# Selecting from crystals of three elements by mean nearest-neighbour distance

We have 12 crystals of three elements and want one with a mean nearest-neighbour distance of 2.7452 Å, give or take 0.0400 Å. The mean nearest-neighbour distance is obtained from PET-OMat-S calculations in UPET 0.3.1, for one candidate after another. For each candidate the mean atomic mass is known in advance, as shown in the following table.

| candidate | structure | mean atomic mass (u) |
|---|---|---|
| DyZrHf2 | Pmm2 | 152.68 |
| Al4NiCu | P4/mmm | 38.36 |
| Nb4CN | P2_1/m | 66.27 |
| NbMoO4 | P2_1/c | 42.14 |
| CaGeN2 | R-3m | 35.18 |
| CrRu2Si | Heusler | 70.56 |
| TiWC2 | R-3m | 63.93 |
| ZnSiO3 | C2/m | 28.29 |
| ZnCu2O4 | I4_1/amd | 36.64 |
| V2GeTe4 | I-4m2 | 97.84 |
| MnNiPd2 | Pmm2 | 81.62 |
| CrWN2 | Imm2 | 65.96 |

In earlier results for crystals of three elements, candidates with a higher mean atomic mass have mostly had a larger mean nearest-neighbour distance, which points the search in a useful direction.

The search begins with MnNiPd2, which gives 2.6193 Å. The value is below the target, so we turn to a crystal with a higher mean atomic mass. For V2GeTe4, at 97.84 u, the result is 2.7601 Å. Since the result lies within the tolerance, this is the crystal sought and no further candidates need checking.